Which of 14 crystals that contain cobalt has a net spin moment per atom of 0.63 μB, within 0.04 μB? The net spin moment per atom is calculated for one candidate at a time, with PBEsol in GPAW. Values of the volume per atom from earlier calculations are given below for all candidates.

| candidate | structure | volume per atom (Å³) |
|---|---|---|
| CoCu | Fd-3m | 10.952 |
| Ba2CoMoO6 | Fm-3m | 12.821 |
| AlCo2Pt | Pmmm | 12.322 |
| CoNiCu3Pt | P4mm | 11.830 |
| In2CoAu4Sn | Pmm2 | 19.035 |
| Co2NiPt | P4/mmm | 11.777 |
| CoRu2 | fluorite | 14.106 |
| Co2NiSn | Heusler | 12.513 |
| AlCo3 | Cu3Au type | 11.071 |
| CdCoSe2 | R3m | 22.788 |
| MnCoB2 | P2_1/m | 7.860 |
| AlFeCo2 | Heusler | 11.226 |
| Co2Pt3Ru2Si2Ge2 | P3m1 | 14.410 |
| Fe2CoNi | Heusler | 11.113 |

In the earlier results for crystals that contain cobalt, the net spin moment per atom was mostly smaller for crystals whose volume per atom is larger. This trend guided the order in which candidates were examined.

The search begins with Co2Pt3Ru2Si2Ge2, which gives 0.19 μB. The last value lies below the target. Moving to a smaller volume per atom, AlCo3 (11.071 Å³) is calculated, and 0.94 μB is obtained. A straight line through the last two results puts the target at a volume per atom of about 12.451 Å³. Of the remaining candidates, Co2NiSn comes closest (12.513 Å³), and it gives 0.64 μB. The target 0.63 μB is thereby met, so this crystal was taken as the one looked for.